Finding the strain along [100] under uniaxial stress that gives TiCu (P4/nmm) a chosen uniaxial stress

We searched for the strain along [100] under uniaxial stress that gave TiCu (P4/nmm) a uniaxial stress of 1.5 GPa, within 0.2 GPa. The calculations used PBE in VASP 6.6.1. We could run the calculations at -1.6, -0.8, +0.8 and +1.6 % and at no other settings.

A first run at +0.8 % came out at 0.8 GPa. The current value was too low. The next step followed from the fact that more stretching needs more tensile stress. We chose +1.6 %. It gave 1.6 GPa.

This was within the tolerance. The search stopped. Interpolating between the runs, exactly 1.5 GPa would have been reached at about +1.500 %.